The task: find the pressure at which Ta6NbC7 (R-3m) has a density of 14.06 g/cm³, give or take 0.02 g/cm³. Calculations with PBEsol, run in VASP, will answer it. Keep in mind that runs can only be done at the following settings: 0, 3, 6, 9 and 12 GPa.

Our first try is at 0 GPa, and it gives 13.65 g/cm³. So far the value is too low. Since pressure raises the density, the next setting should lie on the side this points to, so we try 3 GPa. It gives 13.77 g/cm³. From the last two runs, a linear estimate puts the target at roughly 10.3 GPa. We take 9 GPa, the nearest available setting, and obtain 14.00 g/cm³. The direction was right, yet the step was too small. Going on to 12 GPa gives 14.10 g/cm³. At the end we have to accept that no setting fits. The target, 14.06 g/cm³, falls between the results for the neighbouring settings 9 GPa and 12 GPa, and neither is within the tolerance. Closest is 12 GPa, at 14.10 g/cm³. If we join the two results with a straight line, it crosses the target at about 10.8 GPa.